## Screening crystals of space group P-4m2 by effective electron mass

This search looked for an effective electron mass of 0.124 mₑ, within 0.020 mₑ, among 13 crystals of space group P-4m2. The effective electron mass was computed candidate by candidate with LDA in CP2K. For reference, the candidates' minimum direct gaps from earlier calculations were as follows.

```
candidate    minimum direct gap (eV)
Cd2TeSe                        0.344
CsKMgTe2                       1.422
InBN2                          0.933
Si2SnCO8                       3.514
GePbC2                         1.948
Zn2TeS                         0.865
GaAlN2                         3.034
YInN2                          1.552
ScInN2                         2.053
YGaN2                          1.852
ZrTi3O8                        2.174
Al2Ga4As3P3                    1.267
YScN2                          1.906
```

For crystals of space group P-4m2, earlier results indicated that the effective electron mass was mostly larger when the minimum direct gap was larger. Candidates were picked on that basis. The first candidate was GaAlN2, with a calculated effective electron mass of 0.280 mₑ. Too high. A smaller minimum direct gap was sought, and ZrTi3O8, at 2.174 eV, gave 0.594 mₑ. ZrTi3O8 did not follow the rule of thumb: its result moved away from the target. Factors besides the minimum direct gap played a part, and further candidates were calculated. Since the value exceeded the target, Cd2TeSe was chosen for its smaller minimum direct gap of 0.344 eV. Its result was 0.037 mₑ. A straight line through the two latest results set the target near a minimum direct gap of 0.630 eV, so Zn2TeS, at 0.865 eV, was calculated next. It gave 0.121 mₑ. This crystal met the target, so the search stopped here.